### Density of Mn2CdTe3 (P-6m2) versus strain along [0001] under uniaxial stress: search for a target value

Target: a density of 6.604 g/cm³ for Mn2CdTe3 (P-6m2), within 0.004 g/cm³. The strain along [0001] under uniaxial stress is varied, and each run is calculated with PBE in VASP. Runs can be made at -2, -1, 0, +1 and +2 % and at no other settings.

A first run at 0 % gives 6.564 g/cm³.

The current value is too low, and stretching a crystal usually lowers its density. The search therefore moves to -2 %, which yields 6.604 g/cm³. This is within tolerance of the target, 6.604 g/cm³, and the search ends after two runs.